### Which biaxial strain in the (110) plane gives CdTe (rock salt) the density we want

The question here is at which biaxial strain in the (110) plane the density of CdTe (rock salt) reaches 7.016 g/cm³, within 0.010 g/cm³. We answer it with MS-B86bl calculations in VASP 6.6.1. The available settings are -1.5, -0.75, 0, +0.75 and +1.5 %, and no others can be run.

The first result, at 0 %, is 7.115 g/cm³. So far the result is too high. The physics helps here: stretching a crystal usually lowers its density. Following that, we go to +1.5 %, which gives 7.011 g/cm³. With that, the result is inside the tolerance and no further runs are needed. If we interpolate between the runs, the value would be exactly 7.016 g/cm³ at about +1.428 %.